I have 13 crystals that contain indium to choose from, and I want one with a band gap of 0.30 eV within 0.07 eV. I compute the band gap for one candidate at a time, with PBEsol in VASP.

The candidates are listed below with their known values of mean atomic mass.

| candidate | mean atomic mass (u) |
|---|---|
| ScTaInC (P-6m2) | 88.2 |
| Al2Ga3InN6 (Pm) | 38.5 |
| LuAl2InO6 (R3) | 44.0 |
| Y3InN4 (I4/mmm) | 54.7 |
| InNi3CuAg (P-6m2) | 77.1 |
| AlGaIn3As5 (R3m) | 81.6 |
| Sc2AlGaInN5 (Imm2) | 37.1 |
| Ga3In3Sb2P4 (Cm) | 76.8 |
| Ga2InSb2P (I-4m2) | 88.1 |
| InNi2CuBi (P3m1) | 100.9 |
| AlGaInAs3 (Pmn2_1) | 72.7 |
| In2Au (antifluorite) | 142.2 |
| InI (zinc blende) | 120.9 |

Earlier results for crystals that contain indium show that those with a higher mean atomic mass mostly have a smaller band gap, and I used this to guide my choice. The first candidate is Sc2AlGaInN5, with a band gap of 1.38 eV. Above target, so the next candidate is AlGaInAs3, with a higher mean atomic mass of 72.7 u. It gives 0.30 eV. I therefore ended the search here, since this is the crystal I set out to find.